Target density of ZnNi2O4 (spinel): scan over biaxial strain in the (111) plane

The task was to find the biaxial strain in the (111) plane at which the density of ZnNi2O4 (spinel) reached 5.976 g/cm³, within 0.010 g/cm³. This was answered with calculations using PBEsol in VASP 6.6.1. Runs could be carried out only at -2, -1, 0, +1 and +2 %.

The first run, at 0 %, gave 6.036 g/cm³. The result was too high, and it is known that stretching a crystal usually lowers its density. The search therefore moved to +2 %, which gave 5.913 g/cm³.

From the last two runs, a linear estimate placed the target near +1.0 %. We used the closest available setting, +1 %, and obtained 5.974 g/cm³. This was close enough to the target, and we stopped the search at that point.